Finding a target Fermi velocity among crystals with the Heusler structure

I want to find which of 14 crystals with the Heusler structure has a Fermi velocity of 5.71 ×10⁵ m/s, within 0.30 ×10⁵ m/s. I calculate the Fermi velocity for one candidate at a time with WC in GPAW.

Listing the mean nearest-neighbour distance of each candidate, taken from calculations done before:

| candidate | mean nearest-neighbour distance (Å) |
|---|---|
| LiMg2Pd | 2.7878 |
| LiInAg2 | 2.8212 |
| MnGaNi2 | 2.4826 |
| TiAlFe2 | 2.5023 |
| AlCu2Ru | 2.5436 |
| AlFe2Si | 2.4145 |
| LiGa2Rh | 2.6085 |
| Mg2ZnPd | 2.7643 |
| LiMg2Hg | 2.9151 |
| GaPt2W | 2.7165 |
| ZrCu2Hg | 2.7372 |
| LiIn2Rh | 2.7918 |
| MgGaNi2 | 2.5371 |
| LiMg2Tl | 2.9920 |

From what I have seen before for crystals with the Heusler structure, the mean nearest-neighbour distance and the Fermi velocity tend to rise together. I pick candidates on that basis.

The first candidate is LiMg2Hg, and its Fermi velocity comes out as 11.09 ×10⁵ m/s. The result is above the target, so I picked LiGa2Rh, with a smaller mean nearest-neighbour distance of 2.6085 Å. Result: 8.12 ×10⁵ m/s. Too high. I moved to MnGaNi2, whose mean nearest-neighbour distance is smaller (2.4826 Å), and got 4.12 ×10⁵ m/s. A straight line through the last two results puts the target at a mean nearest-neighbour distance of about 2.5326 Å. Among those left, MgGaNi2 comes nearest (2.5371 Å), and it gives 5.44 ×10⁵ m/s. This is within tolerance, so the search ends here after four runs.